The task is to find the biaxial strain in the (0001) plane that brings the maximum zone-centre phonon frequency without LO shift of Ge (P6_3/mmc) to 322 cm⁻¹. A deviation of up to 1 cm⁻¹ is accepted. We use Tersoff in LAMMPS 22 Jul 2025. The calculations can be done at -2.4, -1.2, 0, +1.2 and +2.4 % only.

We start at 0 %. The result is 330 cm⁻¹.

This lies above the target. To learn which way to go, a second run follows at +2.4 %. It yields 322 cm⁻¹. The value falls within the tolerance. The search took two runs in all.